This section determines the share of Ge replaced by As at which the distance to the site's neighbours of NiPd2PtGe4 (Pm) equals 2.5587 Å to within 0.0009 Å, using PBE calculations in the unnamed code. Calculations can be carried out only at 0, 6.25, 12.5 and 25 %.

A first calculation at 25 % gives 2.5776 Å. The search began at an extreme of the available settings. The value obtained there was too high, which leaves only settings on one side. Of these, 6.25 % is taken next and gives 2.5651 Å. The last step went in the right direction but not far enough. The next run, at 0 %, further along, gives 2.5593 Å. The target, 2.5587 Å, is thus reached within the tolerance after three runs.